The minimum direct gap of Sc8AlInN10 (R-3m) is to be brought to 1.187 eV, within 0.004 eV, by choosing the pressure. Each run is a PBE calculation in Quantum ESPRESSO 7.5. Restrict the search to 0, 3, 6, 9 and 12 GPa, since these are the only settings at which runs can be carried out.

Starting at 0 GPa, the calculation gives 1.201 eV.

The first run, at the outermost setting, gave a value that is too high. With that, the search can only move in one direction. Next comes 6 GPa, with a result of 1.160 eV.

A linear estimate from the last two runs puts the target near 2.0 GPa. We take the closest setting, 3 GPa, and obtain 1.179 eV.

No setting meets the tolerance. The neighbouring settings 0 GPa and 3 GPa give results either side of the target of 1.187 eV, but neither lies close enough. The nearer is 3 GPa, with 1.179 eV, and a straight line between the two results reaches 1.187 eV at about 1.9 GPa.